This section describes a search for the strain along [100] under uniaxial stress that brings the volume per atom of Cr2Al (I4/mmm) to 12.216 Å³, with a tolerance of 0.010 Å³. All runs use r2SCAN+rVV10 in the unnamed plane-wave code. The available settings are limited to -2, -1, 0, +1 and +2 %, and no runs are possible at other values.

The search is started at 0 %, where 12.275 Å³ is found. The next setting is −1 %, since the value so far is too high and stretching a crystal usually gives it more volume. The run with −1 % returns 12.219 Å³. The target is met at −1 %, where the value is 12.219 Å³. The search required two runs.